**Adjusting pressure to reach a chosen minimum direct gap in Pb5Te4S (I4/mmm)**

This search varies the pressure for Pb5Te4S (I4/mmm). The target minimum direct gap is 0.559 eV, within 0.006 eV. Each run is a calculation with SCAN in VASP 6.6.1. The structures used here come from a relaxation with PBE. That step came first. Calculations can be done at 0, 0.5, 1, 1.5 and 2 GPa and at no other setting.

Run 1 is at 1.5 GPa. It gives 0.530 eV.

The value so far is too low. A second run follows at 1 GPa, to see which way to go. Result: 0.560 eV.

This is close enough. The search stops.